Finding the biaxial strain in the (0001) plane that gives RbAu3Se2 (P-3m1) a set refractive index

We want to find the biaxial strain in the (0001) plane at which the refractive index of RbAu3Se2 (P-3m1) reaches 2.70, within 0.01. We answer this with calculations using PBEsol in Quantum ESPRESSO. Only the following settings are possible for the runs: 0, +1.2, +2.4 and +3.6 %.

At +2.4 %, the first run gives 2.66. This is below the target. We cannot yet tell which way to move. A second run at 0 % gives 2.73. Fitting a straight line to the last two runs, we expect the target at about +1.0 %. We run at +1.2 %, as close as we can get. The result is 2.69. That is close enough to the target of 2.70. The search stops here.